To find the biaxial strain in the (100) plane at which MgPb2SeS2 (Imm2) has a volume per atom of 25.490 Å³ (within 0.030 Å³), calculations were run with PBE using GPAW. Calculations exist at 0, +0.5, +1 and +1.5 %. Settings in between were not run.

A first run is made at 0 %. It gives 25.157 Å³.

The value so far is too low. Since stretching a crystal usually gives it more volume, the next run uses +1 %, which gives 25.495 Å³.

The result is within the tolerance, so the search stops here.